### Finding a crystal with a chosen Debye temperature among crystals of space group R-3m

Among 12 crystals of space group R-3m, we seek one whose Debye temperature equals 363.9 K within 10.0 K, evaluating the candidates one after another with MACE-MPA-0 in MACE 0.3.16. The mean nearest-neighbour distance of each candidate is known from earlier calculations and is listed in the following table.

| candidate | mean nearest-neighbour distance (Å) |
|---|---|
| GeB4 | 1.8588 |
| Y2AlGa2N5 | 2.2099 |
| FeCoSi4 | 2.3299 |
| Co4NiSi10 | 2.3129 |
| CuScO2 | 1.9149 |
| YScIn2N4 | 2.3450 |
| Co3Pd | 2.4953 |
| Hf5As4C | 2.5827 |
| LiCuH2 | 1.6408 |
| MnS | 2.5586 |
| Nb3Al | 2.8088 |
| Zr4Ti2NbN7 | 2.2256 |

Since earlier results for crystals of space group R-3m show a larger mean nearest-neighbour distance mostly accompanying a lower Debye temperature, the search among them relied on this tendency.

The first candidate is Hf5As4C, whose Debye temperature comes out as 326.2 K. To raise the result, we choose a crystal with a smaller mean nearest-neighbour distance, Co3Pd at 2.4953 Å, which gives 453.6 K. From the last two results, a linear estimate suggests a mean nearest-neighbour distance of about 2.5568 Å. Among the remaining crystals, MnS (2.5586 Å) lies nearest and gives 357.6 K. The search thus ends with this crystal as the one that was sought.